For Ga3In3SbAs5 (Pm), the share of As replaced by P is varied until the calculated Debye temperature equals 294.44 K within 2.00 K. All runs use PET-OMat-S in UPET 0.3.1. Only the following settings can be evaluated: 20, 60, 80 and 100 %.

At 100 %, the initial run gives 305.50 K.

With the first run at the limit of the range giving too high a value, the remaining settings all lie on one side of it. Of these, 80 % is taken next. The result is 294.96 K. The result agrees with the target of 294.44 K within the tolerance, so no further runs are needed.